At what share of Gd replaced by Y would the volume per atom of Gd2CuO4 (I4/mmm) reach 12.50 Å³, within 0.02 Å³? Calculations with PBEsol in the unnamed code were used to find out. Only a fixed set of settings was available for the simulations: 0, 25, 50, 75 and 100 %.

A first calculation at 25 % yielded 12.39 Å³. Too low, and with only one point the direction was unknown. A second run at 50 % gave 12.29 Å³. The change was in the wrong direction, so 0 % was tried next and gave 12.50 Å³. That settled it. The result lay within the tolerance, and three runs had been enough.

The table below lists every run described above, in the order in which it was made.

```
share replaced (%)	volume per atom (Å³)
25	12.39
50	12.29
0	12.50
```